**Matching a wanted mean nearest-neighbour distance across crystals of space group R-3**

Sought among 12 crystals of space group R-3: a mean nearest-neighbour distance of 2.095 Å, within 0.040 Å. Candidates are calculated one at a time with PBE in the unnamed plane-wave code.

Already known mean atomic mass per candidate:

| candidate | mean atomic mass (u) |
|---|---|
| VMnB2O6 | 22 |
| GaInSe3 | 84 |
| MnPtF6 | 46 |
| GaInS3 | 56 |
| GaIn3O6 | 51 |
| TiAlO3 | 25 |
| Ba2LaSbO6 | 63 |
| SrSnB2O6 | 32 |
| TlSbO3 | 75 |
| Li2NbBiO6 | 41 |
| GaInO3 | 47 |
| La2ScFeO6 | 47 |

Earlier results for crystals of space group R-3 show that a higher mean atomic mass mostly goes with a larger mean nearest-neighbour distance. This guides the choice of candidates. First candidate: Li2NbBiO6, 1.987 Å. Below the target, so a higher mean atomic mass is tried next. GaInO3, at 47 u, gives 2.010 Å. Since the target is undershot, the next candidate is GaIn3O6, whose mean atomic mass is higher at 51 u, and it returns 2.081 Å. This crystal is the one looked for, and the search ends here.